### Nb2O5 (C2/m): reaching a target effective electron mass by varying the biaxial strain in the (010) plane

Our aim is an effective electron mass of 0.765 mₑ for Nb2O5 (C2/m), within 0.007 mₑ, by choosing the biaxial strain in the (010) plane. We find the right setting through TASK calculations done with VASP. The crystal structures used here had been relaxed beforehand with HSE06. For this question, results are available only for -2, -1, 0, +1 and +2 %.

At 0 %, the first calculation yields 0.677 mₑ.
That lies below the target. To see which direction helps, we add a run at -1 %, and obtain 0.645 mₑ.
Fitting a straight line to the last two points, we expect the target at roughly +2.7 %. The closest available choice, +2 %, yields 0.762 mₑ.
The result is within the tolerance of the target value, so no further runs are needed. In total the search took three runs.

For reference, here are all of these runs again, in the order in which they were made.

| strain (%) | electron mass (mₑ) |
|---|---|
| 0 | 0.677 |
| -1 | 0.645 |
| 2 | 0.762 |